The task is to find which of 14 crystals that contain hafnium has a formation energy of −1.271 eV/atom, to within 0.100 eV/atom. Calculations with SevenNet-0 in SevenNet 0.13.0 give the formation energy of one candidate at a time. For every candidate, the mean atomic mass is available beforehand and appears in the table below.

| candidate | mean atomic mass (u) |
|---|---|
| HfGeN2 (P4/mmm) | 70 |
| Zr2HfTiO8 (P-4m2) | 45 |
| Hf8C5 (R-3m) | 114 |
| SrSc2HfO6 (P4/mmm) | 45 |
| HfTa2NbMo4 (P4/mmm) | 127 |
| Hf2TiO6 (Immm) | 56 |
| HfVMoC2 (R3m) | 70 |
| HfNbW2Mo4 (P4/mmm) | 128 |
| Ba3ZrHf2O9 (P4/mmm) | 67 |
| Hf4TaNb3Re4 (P2/m) | 160 |
| Hf5Al2C3 (R-3m) | 98 |
| Lu2HfSiO7 (Cm) | 61 |
| ZrHfN (Cmmm) | 95 |
| KHf2AlO6 (P4/mmm) | 52 |

Among crystals that contain hafnium, a higher mean atomic mass mostly goes with a higher formation energy, as earlier results show. The search uses this to pick candidates.

The first candidate is Hf8C5, and its formation energy is −0.837 eV/atom. Too high, so we pick a crystal with a lower mean atomic mass. The choice is Hf5Al2C3, at 98 u, which gives −0.795 eV/atom. The calculation for Hf5Al2C3 departs from the target instead of approaching it. Other factors besides the mean atomic mass clearly play a part, and the search proceeds. To bring the result down, the next candidate is ZrHfN, whose mean atomic mass of 95 u is lower. It gives −1.264 eV/atom. This crystal is the one the search looks for, so the search ends.